Thickness of a film with (10-10) faces as a means of adjusting the band gap of KAgBr2 (P-3m1)

We sought the thickness of a film with (10-10) faces at which the band gap of KAgBr2 (P-3m1) reaches 2.855 eV, within 0.006 eV, using r2SCAN calculations in GPAW. The calculations are limited to 3.7, 7.3, 11 and 14.7 Å.

A first calculation at 11 Å yielded 2.694 eV. The result fell short of the target. A second run at 3.7 Å was needed to see which way to move, and it gave 2.872 eV.

The runs at 3.7 Å and 11 Å enclose the target. The next run, at 7.3 Å, gave 2.858 eV. This lies within the tolerance of the target value. No further runs are needed.